Among 12 crystals of space group P-6m2 that contain nitrogen, we look for a density of 10.17 g/cm³, within 0.40 g/cm³. One candidate at a time, LDA calculations in VASP 6.6.1 give the density. Below, each candidate comes with its known mean atomic mass.

```
candidate	mean atomic mass (u)
TiNbN2	42.2
Zr2Nb3N5	53.1
Ti4MoN5	35.7
HfTiCN	63.1
HfNb3N4	64.2
ScAlN2	25.0
MgSiN2	20.1
HfNbN2	74.9
TiTa3N4	80.8
TaW2N3	98.4
TaNbN2	75.5
HfMoN2	75.6
```

For crystals of space group P-6m2 that contain nitrogen, earlier results link a higher mean atomic mass to a higher density in most cases, and we pick candidates accordingly. The first candidate is MgSiN2, and its density comes out as 2.65 g/cm³. Too low, so we pick HfNb3N4, with a higher mean atomic mass of 64.2 u, and get 10.02 g/cm³. That makes this crystal the one we want, and we stop here.